At which share of Fe replaced by Cu does the density of MnFeCoNi (P4mm) come to 7.971 g/cm³, within 0.030 g/cm³? We answer this with PBE calculations in the unnamed code. We can only run the calculation at 0, 25, 50, 75 and 100 %.

The starting point is 25 %, with a result of 8.072 g/cm³. The result is too high, and with just one run the direction is unclear. We therefore try 50 %, which gives 8.248 g/cm³. The linear estimate from the last two runs is about 11 %. The nearest setting we can use is 0 %, and it gives 7.975 g/cm³. That is inside the tolerance for a target of 7.971 g/cm³, so we stop after three runs.